Which of 14 point defects in crystals that contain selenium has a change in volume per atom of 1.6 %, within 0.2 %? To find out, we calculate the change in volume per atom with PBE+D3(BJ) in GPAW 26.7.0, one candidate at a time.

Previous calculations provide a starting point: the distance to the site's neighbours of each candidate, shown here.

```json
[
  {"candidate": "TiSe2", "crystal structure": "CdI2 type", "defect": "Al-doped, cell of 27 atoms", "mean distance to neighbours (Å)": 2.54},
  {"candidate": "TaMoSeS3", "crystal structure": "P3m1", "defect": "8.33% As", "mean distance to neighbours (Å)": 2.53},
  {"candidate": "WMoSe3S", "crystal structure": "P3m1", "defect": "As-doped, cell of 24 atoms", "mean distance to neighbours (Å)": 2.52},
  {"candidate": "WMo3Se4S4", "crystal structure": "P3m1", "defect": "25% P", "mean distance to neighbours (Å)": 2.41},
  {"candidate": "Hf2TeSe2S", "crystal structure": "P3m1", "defect": "11.1% Cl", "mean distance to neighbours (Å)": 2.71},
  {"candidate": "PtSe2", "crystal structure": "CdI2 type", "defect": "Bi-doped, cell of 27 atoms", "mean distance to neighbours (Å)": 2.71},
  {"candidate": "GaSe", "crystal structure": "P6_3/mmc", "defect": "As-doped, cell of 32 atoms", "mean distance to neighbours (Å)": 2.42},
  {"candidate": "ZrSnSe2S2", "crystal structure": "P2/m", "defect": "25% P", "mean distance to neighbours (Å)": 2.61},
  {"candidate": "Mo4Se5S3", "crystal structure": "P3m1", "defect": "P-doped, cell of 36 atoms", "mean distance to neighbours (Å)": 2.44},
  {"candidate": "ZrGeSeS3", "crystal structure": "P3m1", "defect": "16.7% P", "mean distance to neighbours (Å)": 2.62},
  {"candidate": "TaNbSeS3", "crystal structure": "P3m1", "defect": "Al-doped, cell of 24 atoms", "mean distance to neighbours (Å)": 2.47},
  {"candidate": "Sn4Se3S5", "crystal structure": "Cm", "defect": "I-doped, cell of 24 atoms", "mean distance to neighbours (Å)": 3.03},
  {"candidate": "Ga4Se3S", "crystal structure": "P3m1", "defect": "16.7% I", "mean distance to neighbours (Å)": 2.89},
  {"candidate": "ZrHfTe3Se", "crystal structure": "P3m1", "defect": "As-doped, cell of 36 atoms", "mean distance to neighbours (Å)": 2.63}
]
```

The choice is guided by a pattern seen earlier in point defects in crystals that contain selenium. Those whose distance to the site's neighbours is larger mostly have a larger change in volume per atom. The search begins with ZrGeSeS3 with 16.7% P, giving -2.3 %. That falls short of the target, which points to a larger distance to the site's neighbours. The choice is I-doped Sn4Se3S5, with a distance to the site's neighbours of 3.03 Å, and it comes out at 2.8 %. A straight line through the last two results puts the target at a distance to the site's neighbours of about 2.93 Å. Of the crystals left, Ga4Se3S with 16.7% I comes closest, at 2.89 Å, and it gives 1.6 %. This is the crystal we were looking for.